At which biaxial strain in the (001) plane does the density of Al3In (I4/mmm) reach 4.190 g/cm³, within 0.006 g/cm³? We answer this with PET-OMat-S calculations in UPET. Runs can be performed at -2, -1, 0, +1 and +2 %, but not at any intermediate setting.

Starting at 0 %, we obtain 4.207 g/cm³.

The result so far is too high. Since stretching a crystal usually lowers its density, we move to +1 %, which gives 4.178 g/cm³.

Between the neighbouring settings 0 % and +1 % the result passes through 4.190 g/cm³, yet neither run falls within the tolerance. Of the two, +1 % is closer, giving 4.178 g/cm³. Interpolating linearly, we expect the target at roughly +0.6 %.